**Which thickness of a film with (101) faces gives WGe2 (I4/mmm) the wanted density of states near the Fermi level**

At what thickness of a film with (101) faces does the density of states near the Fermi level of WGe2 (I4/mmm) come to 0.383 states/eV per atom within 0.001 states/eV per atom? I determined this with r2SCAN+SOC calculations in the unnamed code. The available runs cover 6.1, 9.2, 12.3 and 15.3 Å and nothing in between.

At 15.3 Å the result is 0.376 states/eV per atom. My first run used a setting at one end of the available range, and the value came out too low. That left only the settings on one side. I ran 9.2 Å next, and it gave 0.382 states/eV per atom. This result meets the target within the tolerance, and two runs were enough.